We look for the pressure that brings the shortest interatomic distance of FeS2 (Pnnm) to 2.237 Å, allowing a tolerance of 0.002 Å. The calculations use PBE in the unnamed code. Since calculations could be done at -2, -1, 0, 3, 7, 15, 30, 50, 75 and 100 GPa only, the question must be answered among these values.

A first calculation at 15 GPa yields 2.166 Å.

Because pressure usually brings the atoms closer together and the current value is too low, the search moves to −1 GPa. The result there is 2.232 Å.

From a straight line through the two latest points, the target should lie at roughly −2.2 GPa. A run at −2 GPa, the nearest setting to this, yields 2.237 Å.

That is close enough to 2.237 Å, and the search stops after three runs.

The runs described above are listed below in the order in which they were carried out.

\begin{tabular}{lr}
\hline
pressure (GPa) & shortest distance (Å) \\
\hline
15 & 2.166 \\
-1 & 2.232 \\
-2 & 2.237 \\
\hline
\end{tabular}